Consider TiSiC2 (P3m1). Calculations with PBEsol in VASP 6.6.1 are used to find the biaxial strain in the (0001) plane at which its volume per atom equals 11.791 Å³, to within 0.030 Å³. Only the settings -1, 0, +1 and +2 % are open to calculation, so the search proceeds over this list alone.

We begin at +1 % and obtain 11.724 Å³. At this stage the value is too low. It is known that stretching a crystal usually gives it more volume, and so the setting +2 % should bring the value closer to the target. The run gives 11.878 Å³. The search therefore ends without a setting that satisfies the tolerance. Between the neighbouring settings +1 % and +2 % the result passes through the target of 11.791 Å³, but neither run lands close enough to it. The best we can offer is +1 %, with 11.724 Å³. Interpolating linearly between the two results, we would expect to reach the target at about +1.4 %.